### Determination of the biaxial strain in the (001) plane that gave K2Ag2TeSe (P4mm) the wanted volume per atom

Calculations with PBEsol in GPAW were run to find the biaxial strain in the (001) plane that brought the volume per atom of K2Ag2TeSe (P4mm) to 27.31 Å³ within 0.04 Å³. The calculations could be set up at -1, 0, +1 and +2 % and at no other settings.

At -1 %, the initial run yielded 26.75 Å³.

Because stretching a crystal usually gives it more volume, and because the value so far was too low, the search continued with +1 %. This run gave 27.31 Å³.

This satisfied the target value, 27.31 Å³, within the tolerance. The search was stopped after two runs.